**Crystals of space group P3: selection by maximum zone-centre phonon frequency without LO shift**

This section searches 11 crystals of space group P3 for a crystal with a maximum zone-centre phonon frequency without LO shift of 584 cm⁻¹, allowing a deviation of 30 cm⁻¹. Calculations with MACE-MPA-0 in MACE are carried out for one candidate after another.

For all candidates, the mean atomic mass is available in advance, as shown below.

```
candidate     mean atomic mass (u)
Tl2SnBiAsS6                   91.2
Ta2VN3                        75.8
Hf3Ru3BiAs2                  133.1
SiGe2SnO8                     35.0
Si2GeSnTe8                   105.7
HfSi2GeO8                     36.3
Li2MgPbAsPO8                  34.2
Ta2RuN3                       84.2
HfSi2CO8                      31.2
Ba2Al3InO8                    42.7
WSi2GeO8                      36.7
```

The choice is guided by earlier results for crystals of space group P3, in which a higher mean atomic mass was mostly accompanied by a lower maximum zone-centre phonon frequency without LO shift.

The first calculation is made for HfSi2CO8 and yields 1215 cm⁻¹.

The result lies above the target, so the search turns to Tl2SnBiAsS6, whose mean atomic mass of 91.2 u is higher. Its calculated value is 326 cm⁻¹.

The last two results, joined by a straight line, indicate a mean atomic mass of about 73.8 u. The next candidate is therefore Ta2VN3, whose mean atomic mass of 75.8 u is closest, and the calculation gives 576 cm⁻¹.

That result is within the tolerance, so this is the crystal that was sought.